The question: at which strain along [111] under uniaxial stress does the density of GaAs (zinc blende) reach 5.27 g/cm³, within 0.01 g/cm³? We answer it with LDA calculations in SIESTA 5.4.2. The setting is limited to a fixed set. It can take 0, +1.2, +2.4 and +3.6 %, and nothing in between.

At 0 %, the first run gives 5.34 g/cm³. The current result is too high. We know that stretching a crystal usually lowers its density. So we move to +2.4 %. The result there is 5.26 g/cm³. That is close enough to 5.27 g/cm³. We stop here. An exact value of 5.27 g/cm³ would need about +2.10 %, by interpolation between the runs.